## Finding the biaxial strain in the (001) plane that gives ZrHfO4 (P-4m2) a set band gap

We look for the biaxial strain in the (001) plane that brings the band gap of ZrHfO4 (P-4m2) to 4.31 eV, to within 0.02 eV, with AM05 calculations run in Quantum ESPRESSO 7.5. No setting other than -2, -1, 0, +1 and +2 % can be run.

At 0 %, the first result is 4.25 eV. The result is below the target, and the direction to move is not yet known. A run at -1 % gives 4.32 eV. The result is close enough to 4.31 eV, and the search ends here.